Which of these 10 crystals of space group I-43d has a density of 4.86 g/cm³, within 0.10 g/cm³? We calculate the density one candidate at a time, using PBE in the unnamed plane-wave code.

The search starts from the known mean atomic mass of each crystal, listed here.

| candidate | mean atomic mass (u) |
|---|---|
| Ta4Ge3 | 135 |
| Na | 23 |
| Ge3P4 | 49 |
| Sc4As3 | 58 |
| Ga | 70 |
| GaH | 35 |
| SiC | 20 |
| B3As4 | 47 |
| Mo3Si4 | 57 |
| BeTe | 68 |

In earlier results for crystals of space group I-43d, mean atomic mass and density mostly rise together. A higher mean atomic mass points to a higher density. The next candidate is picked on that basis.

We start with SiC. Result: 3.22 g/cm³.

The value falls short. A crystal with a higher mean atomic mass should help. GaH, at 35 u, gives 4.78 g/cm³.

The target was 4.86 g/cm³. This crystal meets it, so the search stops.